A search is made among 15 crystals of three elements for a band gap of 4.3 eV, within 0.2 eV. One candidate at a time is calculated, with HSE06 in VASP 6.6.1. The geometries used here come from an earlier relaxation with PBEsol. Known in advance for all candidates is the mean atomic mass, given in the following table.

| candidate | structure | mean atomic mass (u) |
|---|---|---|
| Al5InN6 | P2/m | 27.8 |
| Ge6BiAs | R3m | 90.0 |
| CuSbS2 | Pnma | 62.4 |
| ScB3N4 | P-43m | 16.7 |
| Al2CdSe4 | I-4 | 68.9 |
| Ge2As2O | Cmc2_1 | 62.2 |
| Hf3SiO8 | C2/m | 57.6 |
| HgGeSe | P2_1/m | 117.4 |
| LuAlO3 | R3m | 50.0 |
| Hf3CrN4 | Pm-3m | 80.4 |
| InAlSb2 | F-43m | 96.3 |
| TiRhSb | half-Heusler | 90.8 |
| Cs4TiSe4 | P-43m | 99.5 |
| ZnAl2S4 | spinel | 35.4 |
| WTeS | F-43m | 114.5 |

The choice was guided by earlier results for crystals of three elements: where the mean atomic mass is higher, the band gap is mostly smaller. First candidate: HgGeSe. Result: 0.0 eV. Below target, so the next candidate has a lower mean atomic mass: Hf3SiO8 at 57.6 u, giving 4.4 eV. This crystal meets the target. The search was completed in two runs.